Among 13 crystals that contain indium, we seek one whose maximum zone-centre phonon frequency without LO shift equals 277.3 cm⁻¹ within 20.0 cm⁻¹, evaluating the candidates one after another with PBE in the unnamed plane-wave code. The table below gives the known mean atomic mass of each candidate.

| candidate | structure | mean atomic mass (u) |
|---|---|---|
| Sc4InN5 | R-3m | 36.5 |
| GaInAg2O4 | P-6m2 | 58.0 |
| InPO3 | R32 | 38.8 |
| Sc3Al2InN6 | P4mm | 32.3 |
| Cr3InN4 | Pm-3m | 40.9 |
| In3AsP2 | I-4m2 | 80.2 |
| YAlIn2N4 | I4/mmm | 50.2 |
| AlGaIn2O6 | Cm | 42.2 |
| ScInN2 | C2 | 46.9 |
| In4NiAg | I422 | 104.3 |
| In2CN | R-3m | 63.9 |
| ScAlIn2O4 | P-3m1 | 45.7 |
| In4SbAs2P | Amm2 | 95.2 |

Earlier results for crystals that contain indium show that those with a higher mean atomic mass mostly have a lower maximum zone-centre phonon frequency without LO shift, and this guided the choice of candidates.

The search starts with InPO3, for which the maximum zone-centre phonon frequency without LO shift is 498.4 cm⁻¹. To bring the result down, we choose a crystal with a higher mean atomic mass, In2CN at 63.9 u, which gives 484.9 cm⁻¹. This is too high, so a crystal with a higher mean atomic mass comes next: In4SbAs2P, whose mean atomic mass is 95.2 u. It gives 275.1 cm⁻¹. Its value matches the target of 277.3 cm⁻¹ within the tolerance, so this crystal is the one the search was looking for.